At which biaxial strain in the (0001) plane does the strain normal to the plane of NbMoN2 (P-3m1) reach −0.70 %, within 0.10 %? I answer this question with PET-MAD-S 1.6 calculations in UPET. For this question, I am limited to -2, -1, +1 and +2 %.

The first run, at −2 %, gives 1.19 %. My result is too high at this point. Since a crystal that is stretched in a plane usually gets thinner across it, the next setting should be −1 %. It gives 0.62 %. From the last two runs, a straight line suggests about +1.3 %. I take +1 %, the nearest available setting, which gives −0.66 %. This result lies within the tolerance of the target value, so no further run is needed.